Formation energy among crystals of space group Cm

Among 10 crystals of space group Cm, one is sought whose formation energy equals -2.325 eV/atom to within 0.090 eV/atom. Candidates are calculated in turn with r2SCAN, using VASP.

The table below gives, for each candidate, the volume per atom obtained in earlier calculations.

| candidate | volume per atom (Å³) |
|---|---|
| Sc3Al3In2N8 | 10.67 |
| LaLuY2O6 | 14.07 |
| AlGa5As2N4 | 14.37 |
| ZrNb2Pb3O9 | 13.84 |
| CaVAsO6 | 14.28 |
| Al2GaAs3 | 22.83 |
| LuAlGa2O6 | 11.38 |
| Al5Sb2P3 | 23.72 |
| Ge3Sn2Te4Se | 29.19 |
| GaIn5As5P | 26.97 |

For crystals of space group Cm, previous results indicate that the formation energy is mostly higher where the volume per atom is larger. The choice of the next candidate is based on this trend. For LuAlGa2O6, the first candidate, the calculation yields -2.744 eV/atom. Being too low, this result points to a crystal with a larger volume per atom. The choice falls on ZrNb2Pb3O9 (13.84 Å³), which yields -2.387 eV/atom. The search thus ends with this crystal, whose value matches the target of -2.325 eV/atom within the tolerance.